This section looks for the biaxial strain in the (001) plane at which the band gap of GaAlN2 (P-4m2) is 2.600 eV, within 0.008 eV. All runs use PBE in Quantum ESPRESSO. Calculations can be carried out only at the following settings: -2, -1, 0, +1 and +2 %.

The search starts at 0 %, which gives 2.646 eV. A second run at +2 % is needed, as the value is too high and one point does not show the direction. It gives 2.559 eV.

A straight line through the last two runs reaches the target at about +1.1 %. The nearest available setting is +1 %, which gives 2.602 eV. This meets the target of 2.600 eV within the tolerance, and no further runs are needed after three runs.